We look for an ionisation energy of 5.18 eV, within 0.10 eV, among 12 films that contain tin. The candidates are calculated one after the other with PBEsol, run in VASP.

Before we begin, it helps to see what is known. Earlier calculations give the following mean nearest-neighbour distances for the candidates.

| candidate | crystal structure | film | mean nearest-neighbour distance (Å) |
|---|---|---|---|
| ZnSnO3(001) | C2/m | 15.1 Å | 1.97 |
| Hf2CoAuSn2(11-20) | R3m | 4.4 Å | 2.50 |
| BaAg2SnS4(010) | I222 | 10.7 Å | 2.49 |
| Hf3SnO8(001) | Immm | 6.8 Å | 1.98 |
| ZnSi2SnO6(001) | C2/c | 5.1 Å | 1.70 |
| SnPbTeS(11-20) | R3m | 8.6 Å | 2.75 |
| ZnSnSbAs(110) | – | 9 Å, As at the surface | 2.56 |
| CdSnO3(0001) | R-3 | 5.0 Å | 2.08 |
| HgSnN2(11-20) | R3m | 3.6 Å | 1.99 |
| Mg2ZnSnO4(110) | I4mm | 10.9 Å | 2.02 |
| HfSnO4(110) | I4_1md | 4.8 Å | 1.97 |
| TiSnO4(100) | I-4m2 | 3.8 Å | 1.90 |

Earlier results for films that contain tin show that those with a larger mean nearest-neighbour distance mostly have a lower ionisation energy. We use this to guide the choice.

The first candidate is TiSnO4(100), which gives 7.77 eV. The value is above the target. We therefore choose Hf2CoAuSn2(11-20), which has a larger mean nearest-neighbour distance of 2.50 Å, and obtain 4.20 eV. Too low. To bring the value up, we move to a smaller mean nearest-neighbour distance. The next candidate is CdSnO3(0001) with 2.08 Å, and it gives 6.13 eV. We are above the target, so the next crystal should have a larger mean nearest-neighbour distance. BaAg2SnS4(010) fits, with 2.49 Å, and gives 5.33 eV. No crystal turned up this time. Taken together, the results and the search rule point to a mean nearest-neighbour distance between 2.49 Å and 2.50 Å. Yet every candidate still untried lies outside that interval. So the search closes here, and the best result remains that of BaAg2SnS4(010), with 5.33 eV.